Finding the share of I replaced by Cl that gives CuI (zinc blende) the wanted Young's modulus

For CuI (zinc blende), we search for the share of I replaced by Cl that gives a Young's modulus of 37.22 GPa, within 0.70 GPa. Each run uses PBEsol in VASP. The workflow accepts only 0, 25, 50, 75 and 100 % as settings, so the answer has to come from this list.

We begin with 75 %, which gives 35.35 GPa. This is too low, and one run does not show which way to go, so we try 50 % next. It gives 37.21 GPa. The result falls within the tolerance, and we stop after two runs.